This part searches for a value of the biaxial strain in the (001) plane that brings the mean nearest-neighbour distance of YSc5N6 (Pmmm) to 2.2406 Å. Results within 0.0020 Å count as a match. The method is r2SCAN, and the program is VASP 6.6.1. The calculations can only be done at -3, -2, -1 and 0 %.

A first run is made at -3 %. It gives 2.2244 Å. So far the result is too low. Since stretching a crystal usually moves its atoms apart, the next setting should be -1 %. The run with -1 % gives 2.2503 Å. A linear estimate from the last two runs puts the target near -1.7 %. The closest setting I can use is -2 %. The result there is 2.2398 Å. This is within the tolerance. The search is complete.

All runs are collected in the following table. They appear in the order in which they were done.

```json
[
  {"strain (%)": -3, "mean nearest-neighbour distance (Å)": 2.2244},
  {"strain (%)": -1, "mean nearest-neighbour distance (Å)": 2.2503},
  {"strain (%)": -2, "mean nearest-neighbour distance (Å)": 2.2398}
]
```